# Tuning Ta (bcc) to a chosen density by varying the share of Ta replaced by W

We want to find the share of Ta replaced by W that brings the density of Ta (bcc) to 18.376 g/cm³, give or take 0.100 g/cm³, using PBE in VASP. Runs can be done at 0, 25, 50, 75 and 100 %, but not at any setting in between or beyond.

The first run, at 0 %, gives 16.452 g/cm³. The first run used the setting at one end of the range, and its value came out too low. That leaves only settings on one side, so the next run uses 25 %. It gives 17.113 g/cm³. From a straight line through the two latest results, the target should be reached at about 73 %. Running at 75 %, the nearest option, gives 18.373 g/cm³. This lies within the tolerance, and we stop here after three runs.